### Choosing the share of Sn replaced by Si that gives SnO2 (rutile) a target lattice parameter a

We want the share of Sn replaced by Si that brings the lattice parameter a of SnO2 (rutile) to 4.5945 Å, with a tolerance of 0.0300 Å. To find it, we run calculations with LDA in Quantum ESPRESSO 7.5 at several settings. Keep in mind that results can be obtained for 0, 25, 50, 75 and 100 % only, so those are the settings we can check.

As a starting point we take 50 %, which gives 4.4679 Å. The value is below the target, but a single run does not show the direction. A second run at 100 % gives 4.1584 Å. The last two runs define a straight line that meets the target at around 30 %. At 25 %, the closest setting, we get 4.5979 Å. The run at 25 % gives 4.5979 Å, which meets the target of 4.5945 Å. In all, the search needed three runs.